**Finding the strain along [0001] under uniaxial stress that gives Fe2S3 (R-3c) its target uniaxial stress**

We want the strain along [0001] under uniaxial stress at which the uniaxial stress of Fe2S3 (R-3c) comes to 3.834 GPa, give or take 0.500 GPa. Calculations with r2SCAN in GPAW 26.7.0 should tell us. We can run the calculations at -3, -1.5, +1.5 and +3 % and at no other settings.

The first run, at -1.5 %, gives -2.601 GPa. So far the result is too low. We know that more stretching needs more tensile stress, so that points to +3 % as the next setting. It gives 4.781 GPa.

The runs at -1.5 % and +3 % fall on either side of the target. A run at +1.5 %, between the two, gives 2.447 GPa. Bottom line: no available setting meets the tolerance. The results for neighbours +1.5 % and +3 % sit on either side of 3.834 GPa. The nearer one is +3 %, at 4.781 GPa, and a straight-line fit between the two reaches the target at about +2.4 %.